Selecting from films with (10-10) faces by ionisation energy

This search goes through 11 films with (10-10) faces to find one with an ionisation energy of 5.36 eV within 0.10 eV. The calculations use HSE06@PBE in GPAW 26.7.0, one crystal at a time. The crystal structures used here had been relaxed beforehand with PBE. For each candidate, the band gap is already known from previous calculations. The values are:

| candidate | crystal structure | film | band gap (eV) |
|---|---|---|---|
| AlAuO2(10-10) | P6_3/mmc | 10.2 Å | 1.20 |
| Al5GaN6(10-10) | P31m | 14.1 Å | 4.16 |
| Ga5InAs3P3(10-10) | P31m | 12.0 Å | 1.87 |
| Li4Cl3F(10-10) | – | 14 Å, F at the surface | 6.99 |
| AlAs(10-10) | wurtzite | 14.0 Å | 2.17 |
| MgZn5O6(10-10) | P31m | 4.9 Å | 3.57 |
| SiGe(10-10) | R-3m | 5.7 Å, H-capped | 2.34 |
| AlSb(10-10) | wurtzite | 3.8 Å | 2.47 |
| Ga3InN4(10-10) | – | 11 Å, In at the surface | 1.39 |
| ZnTe(10-10) | wurtzite | 7.5 Å | 2.54 |
| Rb2SnF6(10-10) | P-3m1 | 16.1 Å | 7.56 |

The choice of candidates is guided by earlier results for films with (10-10) faces, in which a larger band gap mostly came with a higher ionisation energy.

A first calculation, for Al5GaN6(10-10), yields 6.77 eV. Since the value is too high, the next candidate is AlAs(10-10), with a smaller band gap of 2.17 eV. Its result is 5.72 eV. From a linear estimate through the last two results, the target lies near a band gap of 1.49 eV. The closest remaining candidate is Ga3InN4(10-10), at 1.39 eV, which gives 5.60 eV. That is above the target, so we choose AlAuO2(10-10), whose band gap of 1.20 eV is smaller. It gives 5.39 eV. This crystal therefore meets the requirement, which completes the search.